Looking for the pressure that puts the density of YSe (rock salt) at 6.09 g/cm³ to within 0.01 g/cm³, using r2SCAN calculations in VASP 6.6.1. The available settings are limited to 0, 1, 2, 3 and 4 GPa, and the answer must be sought among these.

We started at 0 GPa and got 5.84 g/cm³. With the value too low and knowing that pressure raises the density, we step over to 1 GPa. That run gives 5.90 g/cm³. A straight line through the last two runs hits the target at about 4.2 GPa. The nearest available setting is 4 GPa, which gives 6.09 g/cm³. Close enough to 6.09 g/cm³, so we're done.